### The surface energy of films that contain aluminium and the search for a prescribed value

The following question is considered: which of 10 films that contain aluminium has a surface energy of 1.94 J/m², within 0.06 J/m²? The surface energy is obtained with LDA in SIESTA, one candidate after another.

Earlier calculations provide the mean nearest-neighbour distance for every candidate. These values are collected in the following table.

\begin{tabular}{lrrr}
\hline
candidate & crystal structure & film & mean nearest-neighbour distance (Å) \\
\hline
AlP(11-20) & wurtzite & 3.9 Å & 2.2935 \\
Al3Ir(11-20) & P6\_3/mmc & 8.6 Å & 2.4702 \\
Al4CuRu(100) & I422 & 6.0 Å & 2.4787 \\
AlNi(110) & CsCl type & 12.1 Å & 2.4204 \\
Al2Ni(001) & Immm & 8.0 Å & 2.5189 \\
Al2PtRh(110) & P4/mmm & 6.6 Å & 2.5361 \\
Al2S3(10-10) & R-3c & 3.5 Å & 2.2810 \\
TiAl2(010) & Cmmm & 6.0 Å & 2.6953 \\
AlPt(110) & CsCl type & 8.7 Å & 2.5594 \\
AlGaAsN(11-20) & P3m1 & 7.0 Å & 2.0077 \\
\hline
\end{tabular}

The selection makes use of the observation, from earlier results for films that contain aluminium, that a larger mean nearest-neighbour distance is mostly accompanied by a higher surface energy. The search begins with AlP(11-20), and its surface energy is found to be 0.93 J/m². This result is too low, so a crystal with a larger mean nearest-neighbour distance is taken next: AlPt(110), with a mean nearest-neighbour distance of 2.5594 Å. It gives 1.38 J/m². A crystal with a larger mean nearest-neighbour distance is needed because the last value is too low. The choice falls on TiAl2(010) (mean nearest-neighbour distance 2.6953 Å), which gives 1.95 J/m². This crystal is therefore the one that was sought, and the search ends.